Searching crystals of space group P3m1 for a wanted density

I looked for a density of 4.631 g/cm³, within 0.400 g/cm³, among 13 crystals of space group P3m1. Each candidate was calculated in turn, using PBE in VASP 6.6.1. Here are the candidates with their known mean atomic masses:

\begin{tabular}{lr}
\hline
candidate & mean atomic mass (u) \\
\hline
TiW3CN3 & 81.68 \\
Co3PdPt2 & 112.23 \\
GaB2AsN2 & 32.38 \\
Ge7Sn2Pb3 & 113.95 \\
Cd4Te2SeS & 101.98 \\
HgSnPN & 91.07 \\
InAuPdSn & 134.23 \\
ZrTaNbSe6 & 93.21 \\
Cs3BiSbI9 & 133.68 \\
Al2GaSb2N & 63.54 \\
NaMn7O7F & 33.66 \\
La2MgAu2Sn & 135.80 \\
Al2B2PN3 & 18.57 \\
\hline
\end{tabular}

I chose by mean atomic mass. In earlier results for crystals of space group P3m1, crystals with a higher mean atomic mass mostly have a higher density. The first candidate was La2MgAu2Sn. Its density came out at 8.405 g/cm³. The value was too high, so the next candidate needed a lower mean atomic mass. HgSnPN has 91.07 u. Its result was 6.906 g/cm³. A straight line through the two latest results hits the target at a mean atomic mass of about 23.18 u. The best match left is Al2B2PN3, at 18.57 u, and it gave 3.090 g/cm³. The result was below the target. So I went to a higher mean atomic mass and chose NaMn7O7F (33.66 u). That gave 3.951 g/cm³. That falls short. A crystal with a higher mean atomic mass should help, so I ran Al2GaSb2N, whose mean atomic mass is 63.54 u. It gave 4.567 g/cm³. That matches 4.631 g/cm³ within the tolerance. This is the one. It took five runs.